At which pressure does the change in volume per atom of TaWAs2Cl2 (P-6m2) reach −8.04 %, within 0.30 %? This is answered here by calculations with r2SCAN+D3(BJ) in the unnamed plane-wave code. The data set covers the settings 2, 4, 6 and 8 GPa and no others.

At 4 GPa, the starting point, the result is −6.14 %. Since the result is too high and a single run gives no direction, the next calculation is at 2 GPa. The result is −3.57 %. The last two results, joined by a straight line, reach the target at about 5.5 GPa. Taking the nearest available setting, 6 GPa, gives −8.23 %. That result is close enough to the target of −8.04 %, and no further runs are needed.